The question considered here is which of 10 films that contain arsenic reaches a surface energy of 1.1 J/m² to within 0.1 J/m². Calculations in UPET 0.3.1 with PET-OMat-S+D3(BJ) address it, candidate by candidate. The mean nearest-neighbour distance of each candidate is known from earlier calculations and is listed in the following table.

```
candidate,crystal structure,film,mean nearest-neighbour distance (Å)
B6As(10-11),R-3m,9.7 Å,1.7637
Al2InSbAs2(010),Imm2,4.2 Å,2.5092
Ga3Sb2As(100),I-4m2,4.2 Å,2.5369
GaIn5As6(010),Cm,19.4 Å,2.5750
AlIn4As5(100),I-4m2,6.4 Å,2.5960
GaAs(10-10),wurtzite,3.5 Å,2.4206
Al6SbAs5(10-10),P31m,12.2 Å,2.4559
Ga3SbAsP(100),Imm2,8.1 Å,2.4442
K2NiAs2(100),Cmcm,12.8 Å,2.7151
Ga6As5P(010),Cm,11.9 Å,2.4142
```

For films that contain arsenic, previous results suggest that the mean nearest-neighbour distance and the surface energy tend to move in opposite directions: those with a larger mean nearest-neighbour distance mostly have a lower surface energy. This serves as a guide in the present search.

As the first candidate, K2NiAs2(100) is calculated, yielding a surface energy of 0.5 J/m².

This value is too low, so a crystal with a smaller mean nearest-neighbour distance is considered next: Ga3Sb2As(100), whose mean nearest-neighbour distance is 2.5369 Å. It gives 0.6 J/m².

To raise the result, a candidate with a smaller mean nearest-neighbour distance is selected, namely Ga6As5P(010) (2.4142 Å). It yields 0.8 J/m².

The result is below the target, which points to a crystal with a smaller mean nearest-neighbour distance. For B6As(10-11), with a mean nearest-neighbour distance of 1.7637 Å, the value obtained is 3.0 J/m².

After four runs, the search ends without a match. The results so far, read together with the rule that guided the search, place the wanted crystal at a mean nearest-neighbour distance between 1.7637 Å and 2.4142 Å. However, none of the remaining candidates falls within this interval. The closest result was that of Ga6As5P(010), at 0.8 J/m², against a target of 1.1 J/m².